The aim is to find the share of S replaced by Se at which Li3SbS3 (R-3) has a lattice parameter a of 7.3737 Å, to within 0.0200 Å. Calculations use PBEsol in VASP 6.6.1. Runs are possible only at 0, 16.7, 50, 83.3 and 100 %.

First run: 0 %, giving 7.0342 Å.

The starting setting was at the edge of the range, and its value is too low. So the search can only move one way. Next is 50 %, with a result of 7.1997 Å.

The last step went the right way but not far enough. The next run is at 100 %. It gives 7.3645 Å.

This lies within the tolerance. The search stops here, after three runs.